Runs with PBEsol in VASP 6.6.1 determine at which pressure the basal-plane lattice thermal conductivity at 300 K of B2SbAs (R3m) comes to 370.73 W/(m K), within 2.00 W/(m K). The available settings are limited to 0, 2, 4 and 8 GPa.

The first run, at 0 GPa, gives 341.50 W/(m K).

With the value of the first run too low at the extreme setting, the search can proceed in one direction only. It continues with 4 GPa, giving 371.22 W/(m K).

This is within tolerance of the target, 370.73 W/(m K), and the search ends after two runs.